The question here is at which strain along [0001] under uniaxial stress the uniaxial stress of HfN (NiAs type) reaches 8.52 GPa, within 0.80 GPa, and we answer it with PBE calculations in CP2K. We're limited here, because the only settings available for a run are -1.6, -0.8, +0.8 and +1.6 %.

Our opening run at -1.6 % yields -8.69 GPa.

The value so far is too low, and since more stretching needs more tensile stress, the next setting to try is +0.8 %, which gives 4.16 GPa.

Following a straight line through the last two results lands us near +1.61 %. Running at the closest setting, +1.6 %, we get 8.19 GPa.

That is close enough, and with three runs made the search is finished.

The following table lists each of these runs, from the first one to the last.

| strain (%) | uniaxial stress (GPa) |
|---|---|
| -1.6 | -8.69 |
| 0.8 | 4.16 |
| 1.6 | 8.19 |